Among 11 crystals of space group Pnma, we look for one with a density of 5.71 g/cm³, within 0.30 g/cm³, calculating the density with optB88-vdW in SIESTA for one candidate at a time. Below, the candidates are listed together with their known mean atomic mass.

```
candidate  mean atomic mass (u)
PtGe                        134
GeICl                        78
PbICl                       123
BaF2                         58
SnSe                         99
IrGe                        132
CdF2                         50
NiSi                         43
SnICl                        94
ZrIrSi                      104
PdGe                         90
```

We are guided by earlier results for crystals of space group Pnma, in which a higher mean atomic mass mostly came with a higher density.

1. The first candidate is PbICl, with a density of 6.73 g/cm³.
2. Being above the target, this calls for a candidate with a lower mean atomic mass. SnSe, at 99 u, gives 5.74 g/cm³.

The result falls within the tolerance, so this is the crystal the search was after.